Finding the share of P replaced by As for a target lattice parameter a in Fe3NiP2 (Pmn2_1)

Calculations with PBEsol in VASP 6.6.1 are used to find a suitable share of P replaced by As for Fe3NiP2 (Pmn2_1). The target is a lattice parameter a of 3.627 Å. The tolerance is 0.010 Å. Calculations are restricted to the settings 0, 25, 50, 75 and 100 %.

The first run is at 50 %. It gives 3.560 Å. The target is higher than this result. A second point is needed to find the direction. At 75 %, the value is 3.607 Å.

The change moved the value toward the target without reaching it. The next run continues in the same direction, at 100 %. It gives 3.660 Å. The search ends without a match. The settings 75 % and 100 % are adjacent, and their results bracket the target of 3.627 Å. Neither is close enough. The nearest result is 3.607 Å, from 75 %. Interpolating linearly between them gives about 84 %.

The runs described above are listed below in chronological order.

```
share replaced (%)  a (Å)
50                  3.560
75                  3.607
100                 3.660
```